Using GPAW with HSE06@PBE, 11 crystals that contain nitrogen are screened one at a time for a minimum direct gap of 1.41 eV, within 0.10 eV. Prior to the calculations, each structure was relaxed with PBE. Listed below is the mean atomic mass of each candidate, known in advance.

```
candidate	structure	mean atomic mass (u)
AlGaIn2N4	Fmm2	47.80
YGa6InN8	P-42m	45.88
Li2AlAgN2	Pmn2_1	29.46
KNO3	R3m	20.22
Si2GeSn3N8	C2	42.64
Si5GeN8	Cc	23.22
B6As5N	P31m	37.79
Al5InN6	R3	27.81
Al2InBN4	Cm	29.45
Sr6BiPN2	Fm-3m	79.37
YN	rock salt	51.46
```

Among crystals that contain nitrogen, a higher mean atomic mass has mostly gone with a smaller minimum direct gap in earlier results, and the search uses this as a guide.

YN was calculated first and gives 1.70 eV. Too high. Moving to a higher mean atomic mass, the next candidate is Sr6BiPN2 (79.37 u), which gives 1.38 eV. Result within tolerance: Sr6BiPN2, with 1.38 eV. Runs made: two runs.